To find the crystal among 12 crystals of three elements whose minimum direct gap is 4.83 eV, within 0.20 eV, the candidates were calculated one by one with VASP at the BLYP level. The geometries were not relaxed as part of these calculations, but had been relaxed beforehand with r2SCAN. Each candidate is listed below together with its mean atomic mass, which was known in advance.

| candidate | structure | mean atomic mass (u) |
|---|---|---|
| Ga3PN2 | R3 | 44.7 |
| Mg6Te5Se | C2/m | 71.9 |
| SiGe5N8 | Pm | 35.9 |
| NaSbO3 | P4/mbm | 38.5 |
| ZrSiO4 | P2 | 30.6 |
| NaSbO3 | Pnma | 38.5 |
| Sc3In2N5 | Immm | 43.5 |
| Ga6AsN5 | P31m | 46.9 |
| Ca2SnO4 | Imma | 37.6 |
| Ge3Te2Se | C2/m | 92.0 |
| NbCu3Se4 | I-42m | 74.9 |
| HfSiO4 | P2 | 45.1 |

Among crystals of three elements, previous results suggest that when the mean atomic mass is higher, the minimum direct gap is mostly smaller, so this relation was used to select candidates.

The first calculation was done for Mg6Te5Se, and the result is 0.56 eV.

This is too low, so the next candidate should have a lower mean atomic mass: ZrSiO4, with a mean atomic mass of 30.6 u, which gives 4.89 eV.

This meets the target of 4.83 eV within the tolerance, so the search ends with this crystal after two runs.